Tuning AlCo (R-3m) to a wanted mean nearest-neighbour distance by varying the thickness of a film with (11-20) faces

We want the thickness of a film with (11-20) faces at which AlCo (R-3m) has a mean nearest-neighbour distance of 2.4155 Å, give or take 0.0010 Å. The runs below use PBEsol in GPAW. Only the following settings are available for the runs: 5.4, 6.7, 8 and 9.4 Å.

A first calculation at 5.4 Å comes out at 2.3950 Å. Too low on the first try, and that try was already at one end of the range. So the remaining candidates all lie on one side, and the next run uses 6.7 Å, giving 2.4154 Å. That is within the tolerance, so the search stops here.